**Searching crystals that contain phosphorus for a target mean nearest-neighbour distance**

Which of 13 crystals that contain phosphorus has a mean nearest-neighbour distance of 2.52 Å, within 0.02 Å? The mean nearest-neighbour distance is calculated with PET-OMAD-S in UPET 0.3.1, one candidate at a time.

The table below gives the known mean atomic mass of each candidate.

| candidate | structure | mean atomic mass (u) |
|---|---|---|
| B2AsP | Cm | 31.88 |
| InP | P4_2/mnm | 72.90 |
| GaIn2As2P | P3m1 | 80.03 |
| Ba3Pd6SbAs2P3 | Cm | 94.34 |
| TiP | rock salt | 39.42 |
| AlGaAsP | I2_12_12_1 | 50.65 |
| AlGa10SbP12 | P1 | 50.74 |
| In4BiP3 | P-43m | 95.15 |
| WP2 | Cmc2_1 | 81.93 |
| Sr2PH | P3m1 | 51.81 |
| NbP2 | P6/mmm | 51.62 |
| AlSiP3 | Pnma | 29.60 |
| BaPCl | Cc | 67.92 |

In earlier results for crystals that contain phosphorus, a larger mean nearest-neighbour distance is mostly found together with a higher mean atomic mass. This helps in picking the next candidate.

The search starts with TiP, which gives a mean nearest-neighbour distance of 2.46 Å. The result lies below the target. The next candidate therefore has a higher mean atomic mass: AlGa10SbP12, at 50.74 u, which gives 2.37 Å. For AlGa10SbP12, the value moved away from the target. The mean atomic mass is evidently not the only factor, and the search continues. With the value too low, a candidate with a higher mean atomic mass follows. BaPCl, whose mean atomic mass is 67.92 u, gives 2.55 Å. The result lies above the target. The next candidate therefore has a lower mean atomic mass: Sr2PH, at 51.81 u, which gives 2.71 Å. The rule of thumb does not hold for Sr2PH, whose result moved away from the target. Other factors besides the mean atomic mass play a part, and the search goes on. With the value too high, a candidate with a lower mean atomic mass follows. NbP2, whose mean atomic mass is 51.62 u, gives 2.51 Å. This matches the target of 2.52 Å, so the search stops with this crystal.